The pressure at which CdSnO2 (P4/nmm) reaches a given lattice parameter c

At what pressure does the lattice parameter c of CdSnO2 (P4/nmm) come to 7.7798 Å, within 0.0090 Å? This is answered by calculations with r2SCAN+D3(BJ), carried out in VASP 6.6.1. Calculations exist at 0, 0.5, 1 and 1.5 GPa. Settings in between were not run.

A first run is made at 1.5 GPa. It gives 7.7188 Å. Because pressure usually shortens the lattice parameters, a value that is too low tells us which side to search next. The next setting is 0.5 GPa, with a result of 7.8375 Å. From a straight line through the last two points, the target lies at about 0.99 GPa. The run at 1 GPa, which is closest to that, gives 7.7745 Å. This is within the tolerance, and the search ends after three runs.